The goal is to find which of 9 crystals that contain tin has a volume per atom of 15.7 Å³, within 0.3 Å³. The volume per atom is calculated with PBE+D3(BJ) in VASP, one candidate at a time.

The mean atomic mass does not need to be calculated. The table lists it for every candidate.

```
candidate      structure  mean atomic mass (u)
Ge2SnPb3P6          P31m                 89.28
Sn3Se4S2              R3                 81.79
GeSnBi2Sb2Te8         Cm                133.83
CuSnO2              I4mm                 53.56
MoSnSeS3              Pm                 64.97
SnP            rock salt                 74.84
ZrSnSeS3            P3m1                 64.18
ZrSn2Se5S           P3m1                 83.95
PtSn2Se6           P-3m1                100.70
```

We use a trend to guide the search. For crystals that contain tin, earlier results link a higher mean atomic mass to a larger volume per atom in most cases.

1. I started with PtSn2Se6. The calculation gives 23.5 Å³.
2. This result is too high. So the next candidate should have a lower mean atomic mass. I chose ZrSnSeS3, with a mean atomic mass of 64.18 u. It gives 22.9 Å³.
3. The last result is above the target. So I looked for a lower mean atomic mass. CuSnO2 has a mean atomic mass of 53.56 u and gives 15.7 Å³.

This crystal meets the target. No further candidates need to be checked.